Among 15 crystals of the CdI2 type, the one sought has a minimum optical phonon frequency of 141 cm⁻¹, allowing 10 cm⁻¹. Its minimum optical phonon frequency is obtained candidate by candidate with rVV10 in the unnamed plane-wave code.

From earlier calculations, the volume per atom of every candidate is already known:

```
candidate,volume per atom (Å³)
GeO2,11.3
CoI2,30.6
SiSe2,22.3
CoBr2,24.6
NiSe2,19.1
TiTe2,28.0
Al2Co,13.7
SnO2,13.7
HfO2,14.1
NiO2,10.0
SiS2,18.7
SnS2,23.6
SiTe2,28.7
CoCl2,20.7
PtS2,19.1
```

In earlier results for crystals of the CdI2 type, crystals whose volume per atom is larger mostly had a lower minimum optical phonon frequency. The search follows this rule within the family.

The search opens with SnO2, whose minimum optical phonon frequency comes out as 372 cm⁻¹. Since the result exceeds the target, CoBr2 follows, its volume per atom being larger at 24.6 Å³. The result is 94 cm⁻¹. Linear estimate: a volume per atom near 22.8 Å³. The closest remaining candidate is SiSe2, at 22.3 Å³, with a result of 121 cm⁻¹. The last two points, taken on a straight line, suggest a volume per atom of about 20.6 Å³. The best remaining match is CoCl2, with 20.7 Å³, and its result is 154 cm⁻¹. Search outcome: based on the results so far and the rule that guided the search, the wanted crystal should have a volume per atom between 20.7 Å³ and 22.3 Å³. None of the untried candidates falls in that range. The closest result was that of CoCl2, at 154 cm⁻¹.